### Finding the pressure that gives LuNbO4 (P-4m2) the wanted density

For LuNbO4 (P-4m2), we want the pressure at which its density equals 8.57 g/cm³ within 0.07 g/cm³. Runs with PBE in the unnamed code settle this. Only the settings 0, 5, 10 and 20 GPa were available for the calculations.

Starting with 0 GPa, we get 7.98 g/cm³.

The value so far is too low. Since pressure raises the density, the next setting should lie on the side that corrects this, so we try 10 GPa, which gives 8.43 g/cm³.

That moved in the right direction, though not far enough. The next run is further on, at 20 GPa, with 8.80 g/cm³.

The settings 10 GPa and 20 GPa are neighbours, and the target of 8.57 g/cm³ lies between their results, yet neither result falls within the tolerance. The closer of the two is 10 GPa, with 8.43 g/cm³. A straight line between the two results reaches 8.57 g/cm³ at about 13.8 GPa.